Looking through crystals of space group Pmmm that contain platinum for a target lattice parameter b

The goal here is to find, among 9 crystals of space group Pmmm that contain platinum, a crystal with a lattice parameter b of 3.96 Å, within 0.01 Å. Each candidate is calculated separately with vdW-DF-cx in SIESTA. Before the search begins, the mean atomic mass is known for every candidate. The table lists these values.

| candidate | mean atomic mass (u) |
|---|---|
| MnNiPdPt | 103.78 |
| InCuAgPt | 120.33 |
| CoNiPdPt | 104.78 |
| FeNiPdPt | 104.01 |
| Co2NiPt | 92.91 |
| Fe2NiPt | 91.37 |
| NiPdPtRu | 115.32 |
| NiPtMo2 | 111.42 |
| Mn2NiPt | 90.91 |

The choice of candidate is guided by earlier results for crystals of space group Pmmm that contain platinum, in which a higher mean atomic mass mostly came with a larger lattice parameter b.

A first calculation for MnNiPdPt gives 3.80 Å.

The value lies below the target. We therefore choose a crystal with a higher mean atomic mass, namely NiPtMo2 (111.42 u), which gives 3.95 Å.

That is close enough to 3.96 Å, and the search among the crystals is complete.